We searched for the share of P replaced by As that brought the band gap of GaIn2P3 (Imm2) to 0.236 eV, within 0.050 eV, using rSCAN calculations in GPAW. The calculations started from crystal structures that had been relaxed with r2SCAN. Calculations were possible only at 0, 16.7, 50, 83.3 and 100 %, so the search was restricted to these settings.

The first run, at 16.7 %, gave 1.103 eV. This came out too high, but one run alone did not show the direction, so a second run followed at 83.3 %, giving 0.330 eV.

The last step went the right way but not far enough, so the next run was made further on, at 100 %. It gave 0.202 eV. This was within the tolerance, and the search ended there. An interpolation between the runs gave about 95.6 % as the setting for exactly 0.236 eV.